### Screening crystals with the bcc structure for a given product of resistivity and mean free path

The aim is to find, among 10 crystals with the bcc structure, one with a product of resistivity and mean free path of 9.766 ×10⁻¹⁶ Ω m², within 0.200 ×10⁻¹⁶ Ω m². Candidates are calculated one after the other with r2SCAN in VASP 6.6.1.

Earlier calculations give the volume per atom of each candidate:

```
candidate	volume per atom (Å³)
La	38.5
Cr	11.2
Ta	18.1
Tl	30.0
Pb	30.8
V	13.3
K	76.4
Mo	15.7
Fe	11.7
Li	21.1
```

The search is guided by earlier results for crystals with the bcc structure, in which a larger volume per atom mostly came with a larger product of resistivity and mean free path.

For Cr, the first candidate, the product of resistivity and mean free path is 6.092 ×10⁻¹⁶ Ω m².

Too low. A crystal with a larger volume per atom is chosen, Li (21.1 Å³), and gives 9.685 ×10⁻¹⁶ Ω m².

This matches 9.766 ×10⁻¹⁶ Ω m² within the tolerance. The search ends here.